For Cs4Au7Sn2 (R-3m), we look for the share of Cs replaced by Rb at which the formation energy comes to -0.430 eV/atom, allowing 0.002 eV/atom either way. We use r2SCAN in VASP for each calculation. For this question, the runs are limited to 0, 25, 50, 75 and 100 %. Other settings cannot be computed here.

For a start, we try 25 %, which gives -0.419 eV/atom. We are above the target, and one run is not enough to know the direction. So the next run is at 0 %, and it gives -0.429 eV/atom. That is close enough to the target of -0.430 eV/atom, so the search stops here after two runs.